The goal is an in-plane stress of −3.0 GPa, within 0.3 GPa, for PtSnSe4 (C2/m). The setting to adjust is the biaxial strain in the (100) plane, and each run uses PBE+D3(BJ) in the unnamed plane-wave code. You may choose from -2.4, -1.2, +1.2 and +2.4 %, and no other settings are possible.

A first calculation at +1.2 % yields 1.3 GPa. So far the result is too high, and it is known that more stretching needs more tensile stress. The search therefore continues with −1.2 % and obtains −1.4 GPa. A straight line through the last two runs reaches the target at about −2.6 %. The nearest available setting is −2.4 %, which gives −3.0 GPa. Since this is within the tolerance, no further runs are needed. In total the search took three runs.